# Search over pressure for a given volume per atom of HfWO5 (I4mm)

Task: set the pressure so that the volume per atom of HfWO5 (I4mm) is 18.75 Å³, within 0.05 Å³. Method: PBE. Program: Quantum ESPRESSO. Runs are possible only at 0, 1.5, 3, 4.5 and 6 GPa.

First run at 0 GPa. Result: 19.67 Å³. The value so far is too high. Since pressure lowers the volume per atom, the next setting is 1.5 GPa. It gives 19.43 Å³. A straight line through the last two runs reaches the target at about 5.7 GPa. The nearest available setting is 6 GPa. It gives 18.76 Å³. This matches 18.75 Å³ within the tolerance. The search stops after three runs.